### Search over pressure for a target maximum zone-centre phonon frequency without LO shift in NbO (Pm-3m)

The search described below seeks the pressure at which NbO (Pm-3m) has a maximum zone-centre phonon frequency without LO shift of 524 cm⁻¹, within 2 cm⁻¹, with every run done with PBEsol in VASP. Runs are available at 0, 1.5, 3 and 6 GPa and at no other settings, which means the setting in question can only be one of these.

A first calculation at 0 GPa yields 509 cm⁻¹. The first run sat at one end of the available settings, and its value came out too low. That left settings on one side only, so the search moved to 1.5 GPa, which gave 517 cm⁻¹.

A linear estimate from the last two results places the target near 2.8 GPa. The closest setting available is 3 GPa, where the value is 525 cm⁻¹. That is close enough to 524 cm⁻¹ to fall within the tolerance, and no further runs were needed.